We ask what pressure brings the volume per atom of NiCu (Cmmm) to 10.325 Å³, allowing a deviation of 0.030 Å³. The answer is sought through calculations with WC in SIESTA. At our disposal are runs at the settings 0, 3, 6, 9 and 12 GPa and at no others, and it is within this set that the answer has to be found.

We begin at 0 GPa, where the calculation gives 10.859 Å³. It is known that pressure lowers the volume per atom. With the current value too high, this fixes the side on which the search must continue, and the run with 3 GPa returned 10.732 Å³. The last two runs, joined by a straight line, suggest that the target is reached at about 12.6 GPa. We therefore take 12 GPa, the nearest setting, and obtain 10.322 Å³. The result falls within the tolerance of the target, and the search is complete after three runs.

The table below summarises the full sequence of runs just described, from the first to the last.

\begin{tabular}{lr}
\hline
pressure (GPa) & volume per atom (Å³) \\
\hline
0 & 10.859 \\
3 & 10.732 \\
12 & 10.322 \\
\hline
\end{tabular}